This entry determines, by PBEsol calculations in VASP 6.6.1, the strain along [110] under uniaxial stress at which Ta3NbRu4 (I4/mmm) attains a volume per atom of 15.487 Å³ within 0.010 Å³. I can only run calculations at the following settings: -1.6, -0.8, 0, +0.8 and +1.6 %.

The run at 0 % comes first and gives 15.544 Å³. So far the result is too high. It is known that stretching a crystal usually gives it more volume. This points me to -1.6 %, and that run gives 15.441 Å³.

From the last two runs, a straight line points to about -0.89 %. At -0.8 %, the nearest available setting, the result is 15.494 Å³. This run settles the question. The setting -0.8 % gives 15.494 Å³.

The table below gathers every run from this entry, in the order I carried them out.

| strain (%) | volume per atom (Å³) |
|---|---|
| 0 | 15.544 |
| -1.6 | 15.441 |
| -0.8 | 15.494 |